For GeSe (Pnma), I need the number of layers that brings the band gap to 1.03 eV, within 0.01 eV. The runs use RPBE in GPAW. Structural relaxation was done separately, with rev-vdW-DF2. Only 1, 2, 3 and 4 layers can be computed, so I stay with those.

Starting point 2 layers. Result: 1.09 eV. That is above the target. I cannot yet tell the direction, so I run 4 layers as well. Result: 0.98 eV. The results at 2 layers and 4 layers bracket the target. At 3 layers, between them, I get 1.03 eV. This is close enough to 1.03 eV. The search ends after three runs.